### Which biaxial strain in the (001) plane gives CdHgSeS (Pmm2) the wanted volume per atom

The volume per atom of CdHgSeS (Pmm2) was to be brought to 28.862 Å³, within 0.020 Å³, by choosing the biaxial strain in the (001) plane. Each run used PBE in VASP. Runs were possible only at 0, +1.2, +2.4 and +3.6 %.

Run 1 was made at 0 % and gave 28.401 Å³.

It is known that stretching a crystal usually gives it more volume. Because the current value was too low, +2.4 % was chosen next. It gave 28.726 Å³.

The last two results, joined by a straight line, pointed to about +3.4 %. The nearest setting was +3.6 %, which gave 28.856 Å³.

The tolerance was met at this point, and the search for 28.862 Å³ was complete.